For SiO2 (P3_221), we searched for the biaxial strain in the (0001) plane at which the density equals 2.62 g/cm³ to within 0.01 g/cm³, using r2SCAN+D4 as implemented in VASP. Only the settings 0, +1.2, +2.4 and +3.6 % are accessible in these calculations.

Starting at +3.6 %, we obtain 2.51 g/cm³.

At this point the value is too low. It is known that stretching a crystal usually lowers its density. Following this, we chose +2.4 %, which gives 2.57 g/cm³.

A straight line through the last two runs reaches the target at about +1.4 %. The nearest available setting is +1.2 %, which gives 2.62 g/cm³.

This value is close enough to the target of 2.62 g/cm³, and no further runs are needed.